Setting the density of Li8HfO6 (R-3) by biaxial strain in the (0001) plane

For Li8HfO6 (R-3), the biaxial strain in the (0001) plane is varied until the density equals 3.98 g/cm³ within 0.01 g/cm³. Each run is a PET-OMAD-S calculation in UPET. The set of permitted settings is 0, +1.2, +2.4 and +3.6 %. Runs outside this set are not possible.

Starting at 0 %, the calculation gives 4.18 g/cm³. Status: too high. Because stretching a crystal usually lowers its density, the search moves to +2.4 %, which yields 4.05 g/cm³. A straight line through the last two runs reaches the target at about +3.7 %. The nearest available setting is +3.6 %, which gives 3.98 g/cm³. The target of 3.98 g/cm³ is met within tolerance, and the search stops here.